Which of 15 films with (11-20) faces has an ionisation energy of 3.48 eV, to within 0.09 eV? To answer this, the ionisation energy is calculated with PBE in GPAW 26.7.0 for one candidate at a time. The crystal structures had been relaxed beforehand with PBEsol. The band gap of each candidate is known from earlier calculations and is listed below.

```
candidate            crystal structure                    film  band gap (eV)
TiSiC2(11-20)                     P3m1                   4.9 Å            0.4
MgTiIn2N4(11-20)                 P-6m2                   3.5 Å            0.6
Ga2AsP(11-20)                     P3m1                   3.9 Å            1.9
Ge2TeS(11-20)                      R3m                   8.0 Å            0.8
RbTiPBr2(11-20)                  P-6m2                   6.3 Å            1.4
CdGeAsP(11-20)                     R3m                   8.2 Å            0.5
Y2ScAlN4(11-20)                      –  8 Å, Al at the surface            1.5
TiSiGeC(11-20)                    P3m1                   3.6 Å            0.2
GeSe(11-20)                        R3m                   3.9 Å            1.0
Al4Ga2Sb3As3(11-20)                  –  9 Å, As at the surface            0.8
CaPbS2(11-20)                     R-3m                   6.1 Å            0.3
Zn2AsI(11-20)                     P3m1                   8.3 Å            1.6
Mg3P2(11-20)                     P-3m1                  12.4 Å            1.0
HfSiC2(11-20)                      R3m                   9.8 Å            0.8
MgZnO2(11-20)                     P3m1                   4.9 Å            2.3
```

Among films with (11-20) faces, a larger band gap has in earlier results mostly gone together with a higher ionisation energy. The search draws on this tendency.

The search begins with Al4Ga2Sb3As3(11-20), whose ionisation energy is calculated to be 4.92 eV. The result lies above the target. A candidate with a smaller band gap is therefore selected, namely CaPbS2(11-20), at 0.3 eV, and its calculation yields 3.80 eV. A straight line through the last two results places the target at a band gap of about 0.2 eV. Of the remaining candidates, TiSiGeC(11-20) comes closest, with 0.2 eV, and gives 3.41 eV. This identifies the crystal sought, and the search concludes after three runs.